## Identification of a crystal of prescribed ionisation energy among films that contain oxygen

The task is to find, among 13 films that contain oxygen, one whose ionisation energy equals 8.72 eV within 0.10 eV. Each candidate is calculated in turn with GPAW 26.7.0 at the HSE06@PBE level. All crystal structures had first been relaxed with r2SCAN before the values were calculated.

Values of the band gap are available for all candidates from earlier calculations. They are set out in the following table.

| candidate | crystal structure | film | band gap (eV) |
|---|---|---|---|
| CO2(100) | P4_12_12 | 8.1 Å | 6.9 |
| AgReO4(001) | I4_1/a | 11.3 Å | 3.7 |
| NaHO(010) | P2_1/m | 5.1 Å | 4.1 |
| Al4GeO8(001) | C2/m | 15.2 Å | 3.9 |
| Li2SiO3(110) | Cmc2_1 | 4.7 Å | 5.4 |
| ZrSiO4(110) | I4_1/amd | 4.7 Å | 5.9 |
| LaCO(010) | C2/m | 4.0 Å | 5.0 |
| MgHfIn2O6(11-20) | P-3m1 | 7.0 Å | 3.4 |
| TaAlO4(110) | I4_1md | 4.6 Å | 5.7 |
| YAsO4(001) | I4_1/a | 5.6 Å | 5.8 |
| In2O3(001) | C2/m | 19.8 Å | 2.3 |
| SiO2(100) | I4_1/amd | 3.5 Å | 7.0 |
| ZrGeO4(100) | Cmmm | 13.1 Å | 2.8 |

For films that contain oxygen, a higher ionisation energy has mostly been found together with a larger band gap in earlier results, and candidates are chosen on this basis.

The first candidate is Al4GeO8(001), and its ionisation energy comes out as 7.89 eV. Since the result is too low, a larger band gap is required. The candidate LaCO(010) (5.0 eV) gives 5.84 eV. Contrary to the rule of thumb, the result for LaCO(010) moved away from the target. The band gap is therefore not a sufficient guide, and the search is continued. As the value lies below the target, CO2(100) is selected, having a larger band gap of 6.9 eV. It gives 9.62 eV. By a straight line through the last two points, the target lies near a band gap of 6.4 eV. ZrSiO4(110), with 5.9 eV, comes closest and gives 9.00 eV. A straight line through the last two results puts the target at a band gap of about 5.4 eV. Of the remaining candidates, Li2SiO3(110) comes nearest (5.4 eV) and gives 6.91 eV. A straight line through the last two results puts the target at a band gap of about 5.8 eV. Of the candidates left, YAsO4(001) comes nearest, at 5.8 eV. It gives 8.71 eV. The crystal looked for is thus identified, its result matching the target of 8.72 eV.